Using PBEsol in the unnamed code, we look for the biaxial strain in the (0001) plane that brings the band gap of ZnBeS2 (R3m) to 2.94 eV, within 0.01 eV. We're limited here, because the only settings available for a run are 0, +1, +2 and +3 %.

The first run is at +2 %, and it comes out at 2.87 eV.

That is too low, and from a single run we can't tell which way to move, so the second run goes at +3 %. It gives 2.94 eV. That is within the tolerance of the target, so the search stops here.